Finding the right strain along [11-20] under uniaxial stress for a chosen transverse strain in FeSbSe3 (R3c)

The goal is a transverse strain of 0.7 % for FeSbSe3 (R3c), give or take 0.1 %. The question is what strain along [11-20] under uniaxial stress gets there. We use PBEsol calculations in VASP to find out. Runs were possible at a fixed set of settings only. These were -1.6, -0.8, +0.8 and +1.6 %.

At -0.8 %, the calculation gives 0.3 %. The search tries -1.6 % next and gets 0.7 %. The reason for this choice is simple. The value was too low, and a crystal that is stretched in one direction usually shrinks across it. The target is reached, and the search ends after two runs.